# Li2AgCl3 (Immm): adjusting the thickness of a film with (010) faces to match a given minimum direct gap

Let us find the thickness of a film with (010) faces at which Li2AgCl3 (Immm) reaches a minimum direct gap of 2.866 eV, to within 0.020 eV. We try settings one at a time, calculating each with Quantum ESPRESSO 7.5 at the PBEsol level. Only the settings 5.2, 7.9, 10.5 and 13.1 Å are open to us, so we work with these.

Our first try is at 7.9 Å, and it comes out at 3.113 eV. That is too high. From one run we cannot tell which way to go, so we try 13.1 Å next. It gives 2.852 eV. The result falls within the tolerance, so the search is finished after two runs.